## Setting the in-plane stress of ZnAgPt2 (Pmmm) by biaxial strain in the (100) plane

At which biaxial strain in the (100) plane does the in-plane stress of ZnAgPt2 (Pmmm) reach 3.144 GPa, within 0.600 GPa? Calculations with PBEsol in the unnamed plane-wave code are used to find out. The available settings are limited to -2, -1, +1 and +2 %.

The search opens with a run at -2 %. The result is -5.741 GPa.

The value so far is too low. Since more stretching needs more tensile stress, the next run uses -1 %, which gives -2.886 GPa.

The last two runs, joined by a straight line, suggest about +1.1 %. At +1 %, the nearest setting on offer, the result is 2.790 GPa.

That falls within tolerance, which finishes the search in three runs.

For reference, the runs described so far are collected below in the order in which they were made.

| strain (%) | in-plane stress (GPa) |
|---|---|
| -2 | -5.741 |
| -1 | -2.886 |
| 1 | 2.790 |